Using UPET with PET-MAD-S 1.6, candidates from 8 crystals that contain ruthenium are calculated one by one until the maximum zone-centre phonon frequency without LO shift matches 223 cm⁻¹ within 20 cm⁻¹. Before starting, look at the mean nearest-neighbour distance of the candidates, which earlier calculations provide:

```
candidate	structure	mean nearest-neighbour distance (Å)
Ta2NbRu4W	P4mm	2.71
Ti2RuWO8	Cm	1.88
Nb4Ru2CN	P-3m1	2.32
TiRuCN	R3m	2.01
NbRuN2	P4/mmm	2.14
Ru4SiPb3	R3	2.51
Ru2Pb3	P-4c2	2.69
Ru3Mo5	C2/m	2.60
```

Earlier results for crystals that contain ruthenium show that those with a larger mean nearest-neighbour distance mostly have a lower maximum zone-centre phonon frequency without LO shift, and this guides the choice.

The search begins with NbRuN2, whose maximum zone-centre phonon frequency without LO shift is 420 cm⁻¹.

With the value above the target, Nb4Ru2CN is chosen for its larger mean nearest-neighbour distance of 2.32 Å. It yields 591 cm⁻¹.

Contrary to the rule of thumb, the result for Nb4Ru2CN lies further from the target, which shows that mean nearest-neighbour distance is not all that matters. We carry on. Since the result is too high, we pick a crystal with a larger mean nearest-neighbour distance, namely Ta2NbRu4W (2.71 Å), and get 208 cm⁻¹.

The search among the candidates therefore ends with this crystal, whose result lies within the tolerance.